### A search over share of Hf replaced by Zr for a chosen band gap of HfSe3 (P2_1/m)

This search concerned the share of Hf replaced by Zr needed for HfSe3 (P2_1/m) to reach a band gap of 1.137 eV, within 0.005 eV. The band gap was calculated with HSE06+D3, using VASP. Runs could be performed only at 0, 25, 50, 75 and 100 %.

Starting at 100 %, the first result was 1.178 eV. Since the first run was at the limit of the range and gave too high a value, every remaining candidate lay on one side of it. The following run used 75 % and returned 1.158 eV. A straight line through the last two runs reached the target at about 49 %. The nearest available setting was 50 %, which gave 1.139 eV. This met the target within the tolerance, which concluded the search.

The runs were recorded as follows, listed in the order of execution.

| share replaced (%) | band gap (eV) |
|---|---|
| 100 | 1.178 |
| 75 | 1.158 |
| 50 | 1.139 |